Using rev-vdW-DF2 in CP2K, I searched for the biaxial strain in the (001) plane at which TiTaSiGe (Pmmm) has a strain normal to the plane of -0.960 %, within 0.200 %. The answer has to come from runs at -2, -1, +1 and +2 %, as I cannot run at any other setting.

The first run, at +2 %, gives -1.841 %. The current value is too low. From physics, a crystal that is stretched in a plane usually gets thinner across it. The next setting is therefore +1 %, and there the value is -0.936 %. With this result the search is finished, after two runs in total.